### Screening crystals that contain niobium for a specified Young's modulus

The question was which of 11 crystals that contain niobium has a Young's modulus of 335 GPa, within 10 GPa. The Young's modulus was calculated with PET-MAD-S 1.6 in UPET, for one candidate at a time. Listed below is the volume per atom of each candidate, taken from earlier calculations.

| candidate | structure | volume per atom (Å³) |
|---|---|---|
| Nb4AsP3 | Cm | 16.4 |
| TaNbTe8 | P422 | 30.4 |
| Ta2Nb2Mo2C3 | C2/m | 13.4 |
| TaNb3Si3Ge | Pm | 16.3 |
| Zr4Ti2NbMoSi8 | Cm | 16.1 |
| Ta2Nb3N5 | Amm2 | 10.9 |
| TiTaNb2 | Heusler | 17.9 |
| Ti2TaNbSi4 | Pmm2 | 15.2 |
| HfNbAl6 | C2/m | 16.4 |
| Hf2Nb2C3N | R3m | 11.7 |
| TiNb4C2N3 | R-3m | 10.8 |

The candidates were chosen with the help of earlier results for crystals that contain niobium, in which a larger volume per atom mostly goes together with a lower Young's modulus.

First, Zr4Ti2NbMoSi8 was calculated, with a result of 239 GPa.

Too low a result was obtained, and the next candidate, Hf2Nb2C3N, was picked for its smaller volume per atom of 11.7 Å³. Its result is 400 GPa.

The last two results, joined by a straight line, reach the target at a volume per atom of about 13.5 Å³. The candidate nearest to this, Ta2Nb2Mo2C3 (13.4 Å³), gave 263 GPa.

The search has been stopped without a match. From the results so far and the rule that guided the search, the wanted crystal should have a volume per atom between 11.7 Å³ and 13.4 Å³, but none of the untried candidates falls in that range. The closest result was that of Hf2Nb2C3N, with 400 GPa.